Finding the strain along [1-100] under uniaxial stress that gives TiMoN2 (P-6m2) the uniaxial stress we want

Suppose we want the uniaxial stress of TiMoN2 (P-6m2) to be 6.58 GPa, give or take 0.90 GPa. What strain along [1-100] under uniaxial stress is needed? Calculations with PET-OMat-S, using UPET, will tell us. Each calculation has to use one of the settings listed here: -2.4, -1.2, +1.2 and +2.4 %.

Starting at -1.2 %, we obtain -5.24 GPa. With the value currently too low, we can use the fact that more stretching needs more tensile stress. This points us to +1.2 %, which gives 4.78 GPa. Since the last step did not go far enough, we carry on in the same direction to +2.4 % and obtain 9.31 GPa. Between the neighbouring settings +1.2 % and +2.4 %, the result passes the target of 6.58 GPa, yet neither lands within the tolerance. The search therefore ends without a match. The nearest result is 4.78 GPa, for +1.2 %, and interpolating in a straight line puts the target at about +1.7 %.